Dependence of the density of WO2 (P4_2/mnm) on biaxial strain in the (001) plane

For WO2 (P4_2/mnm), the biaxial strain in the (001) plane was sought at which the density equalled 10.9 g/cm³ to within 0.1 g/cm³. The density was calculated with PBE using CP2K. Runs were possible only at the following settings: -1.2, 0, +1.2 and +2.4 %.

A first calculation was carried out at 0 % and gave 10.7 g/cm³.

The current value was too low, and because stretching a crystal usually lowers its density, the search turned to the side this implied. At -1.2 % the result was 10.9 g/cm³. As this was within the tolerance, the search stopped at that point.